### Finding the biaxial strain in the (0001) plane at which ZrSnSe3S (P3m1) reaches a given density

The target is a density of 5.540 g/cm³ for ZrSnSe3S (P3m1), within 0.010 g/cm³, and the setting to find is the biaxial strain in the (0001) plane. The runs used PBE+D3(BJ) in GPAW. Settings other than -1, 0, +1 and +2 % cannot be run.

At +1 %, the first run gives 5.381 g/cm³.

The value so far is too low. Since stretching a crystal usually lowers its density, the next run was 0 %, which gave 5.456 g/cm³.

A straight line through the last two runs reaches the target at about −1.1 %. The nearest available setting is −1 %, which gives 5.535 g/cm³.

This lies within the tolerance of the target, which ends the search.